Control of the width of the top valence band of Ga2O3 (corundum) by biaxial strain in the plane normal to [001]

We searched for the biaxial strain in the plane normal to [001] at which the width of the top valence band of Ga2O3 (corundum) equals 0.56 eV to within 0.01 eV. All runs used PBEsol as implemented in the unnamed code. Runs can be performed at 0, +0.75, +1.5, +2.25 and +3 %, and at no other setting.

The initial run at 0 % resulted in 0.45 eV. At the end of the range, the first run fell short of the target. This leaves only settings on one side as candidates. We therefore turn to +0.75 %. It gives 0.47 eV. The last step went the right way but not far enough, so the next run was at +2.25 %, further on. It gave 0.52 eV. Drawing a straight line through the last two results gives about +3.45 % for the target. The closest setting available, +3 %, gave 0.56 eV. The run at +3 % gave 0.56 eV, which meets the target of 0.56 eV. The search took four runs.